**Lattice parameter c of CaY2CrO6 (R-3) as a function of pressure**

This record follows a search for the pressure that brings the lattice parameter c of CaY2CrO6 (R-3) to 13.2465 Å, within 0.0300 Å. All runs used PET-OMat-S in UPET. Calculations are available only at the following settings: 0, 4, 8 and 12 GPa.

Starting at 0 GPa, we obtain 13.7127 Å.

We know that pressure usually shortens the lattice parameters. With the value too high, the next run uses 8 GPa and gives 13.2663 Å.

This is within the tolerance, so the search stops here.